Finding the biaxial strain in the (001) plane that gives Ti5NiSi2B (Amm2) the wanted volume per atom

Goal: find the biaxial strain in the (001) plane at which Ti5NiSi2B (Amm2) has a volume per atom of 13.412 Å³, give or take 0.020 Å³. Method: WC in SIESTA. The runs are limited to the following settings: -1, 0, +1 and +2 %.

Starting point +2 %, result 13.889 Å³. Stretching a crystal usually gives it more volume. Given that the value is too high, 0 % is the sensible next setting, and it gives 13.564 Å³. A linear estimate gives about −0.9 %. The closest available setting is −1 %, with 13.408 Å³. Close enough to the target of 13.412 Å³. Done after three runs.